Among 10 crystals that contain selenium, we look for a crystal whose density equals 5.0 g/cm³ within 0.1 g/cm³. Each candidate is calculated in turn with PET-OMat-S+D3(BJ) in UPET. Each candidate's mean atomic mass, known in advance, appears in the table below.

<table>
<tr><th>candidate</th><th>structure</th><th>mean atomic mass (u)</th></tr>
<tr><td>Sn4Se3S5</td><td>P3m1</td><td>73</td></tr>
<tr><td>Bi4Se5S</td><td>C2/m</td><td>126</td></tr>
<tr><td>Ga4Te2SeS</td><td>P3m1</td><td>81</td></tr>
<tr><td>Sn4Se5S3</td><td>Cm</td><td>80</td></tr>
<tr><td>HfSe2</td><td>CdI2 type</td><td>112</td></tr>
<tr><td>W2MoSe3S3</td><td>Cm</td><td>89</td></tr>
<tr><td>Mg3ZnTeSe3</td><td>P1</td><td>63</td></tr>
<tr><td>Sn2SeS3</td><td>P2_1/m</td><td>69</td></tr>
<tr><td>ScInTeSe2</td><td>R3m</td><td>89</td></tr>
<tr><td>Zn3HgSe2S2</td><td>Cm</td><td>77</td></tr>
</table>

The choice follows a trend from earlier results for crystals that contain selenium: those with a higher mean atomic mass mostly show a higher density. A first calculation for Sn4Se5S3 gives 5.4 g/cm³. To bring the value down, we select Sn4Se3S5, whose mean atomic mass of 73 u is lower, and obtain 5.1 g/cm³. This crystal therefore matches the target of 5.0 g/cm³, and the search stops after two runs.